I used rSCAN in GPAW 26.7.0 to find which of 13 crystals that contain bismuth reaches a band gap of 4.862 eV. The tolerance was 0.200 eV, and each run covered one candidate. The geometries come from an earlier relaxation with r2SCAN. That is not the method behind the values here. The mean atomic mass is already known for each candidate. Here it is:

```
candidate           mean atomic mass (u)
Au4PbBi (F-43m)                      201
NaHfTiBiO6 (F-43m)                    55
K3BiCl6 (Fm-3m)                       54
CsBiTe2 (R-3m)                       149
NbPb2BiO6 (Amm2)                      81
SrBi2O6 (P-31m)                       67
In2BiAs (P-4m2)                      128
NaBiF4 (R-3m)                         51
WBi2O6 (Cmce)                         78
In5Ni2Ag2Bi (P3m1)                   112
CuBi (rock salt)                     136
LuBi (rock salt)                     192
Ga4BiSbAsP (Cm)                       89
```

The choice was guided by earlier results for crystals that contain bismuth. In those, a higher mean atomic mass mostly came with a smaller band gap.

The first candidate is In5Ni2Ag2Bi. Its band gap comes out as 0.000 eV. The value is too low. Next came NaBiF4, with a lower mean atomic mass of 51 u. That gives 4.962 eV. That settles it, after two runs in total.